Here is our question. At which share of P replaced by As does the lattice parameter b of Au2P3 (C2/m) reach 14.4345 Å, within 0.0060 Å? We answer it with r2SCAN calculations in VASP. Keep in mind that only a few settings are available. They are 0, 5.56, 8.33 and 16.67 %.

Our starting point is 16.67 %. There the calculation gives 14.5510 Å. The first run sat at one end of the range of settings, and its result came out too high. That leaves settings on one side only. The next run, at 8.33 %, gives 14.4889 Å. The last two runs define a straight line. That line hits the target near 1.0 %. We run at 0 %, the nearest setting, and obtain 14.4357 Å. This is within the tolerance. So the search stops here.

Every run we made so far appears in the table below. The runs are listed from first to last.

```
share replaced (%)    b (Å)
16.67               14.5510
8.33                14.4889
0                   14.4357
```